The task is to tune the thickness of a film with (10-10) faces for NbN (NiAs type) until its surface energy is 2.588 J/m², give or take 0.003 J/m². Each run is a PBEsol calculation in Quantum ESPRESSO. Runs are possible only at 5.1, 7.7, 10.2 and 12.8 Å.

We start at 5.1 Å. The result is 2.480 J/m². As the first run was made at an end of the range and fell short, there is just one direction left to explore. Trying 7.7 Å gives 2.519 J/m². That moved toward the target but did not reach it. We continue to 12.8 Å, which gives 2.595 J/m². The results at 7.7 Å and 12.8 Å bracket the target. We try 10.2 Å, which lies between them. The value is 2.587 J/m². Close enough. The search stops after four runs.